The volume per atom at which AlN (rock salt) attains a prescribed pressure

Calculations with r2SCAN+D4 in VASP are used to find the volume per atom at which the pressure of AlN (rock salt) matches 9.5 GPa, with a tolerance of 2.0 GPa. Runs were possible at 7.739, 7.994, 8.15, 8.157, 8.32, 8.483 and 8.584 Å³ only, and the discussion below is confined to these settings.

Beginning at 8.584 Å³, the first run returns -13.8 GPa. At 8.32 Å³, the calculation gives -6.2 GPa. This setting was selected because the preceding value was too low and because a smaller volume means a higher pressure. Linear estimation from the two latest runs suggests a setting of about 7.775 Å³. The nearest available choice, 7.739 Å³, is calculated next and yields 15.5 GPa. A straight line through the last two results reaches the target at about 7.900 Å³. The nearest available setting is 7.994 Å³, which gives 5.1 GPa. A linear interpolation between the results for 7.739 Å³ and 7.994 Å³ suggests that the target of 9.5 GPa would be reached at approximately 7.886 Å³. These two settings are neighbours, however, and neither yields a result within the tolerance, so the search ends without a match. The closer of them is 7.994 Å³, with 5.1 GPa.